### Tuning the transverse strain of PdPtSi (half-Heusler) through the strain along [001] under uniaxial stress

This search looks for the strain along [001] under uniaxial stress at which the transverse strain of PdPtSi (half-Heusler) equals 1.323 %, with a tolerance of 0.100 %. The calculations are done with PBE in VASP. Runs can be performed at -3, -1.5, +1.5 and +3 % and at no other settings.

Starting at +1.5 %, the calculation returns -0.867 %.

The current result is too low, and a crystal that is stretched in one direction usually shrinks across it. This points to -1.5 % as the next setting. The run there gives 0.766 %.

A linear estimate from the last two results puts the target near -2.5 %. The closest setting available, -3 %, gives 1.296 %.

The search ends here, after three runs. The result is within the tolerance.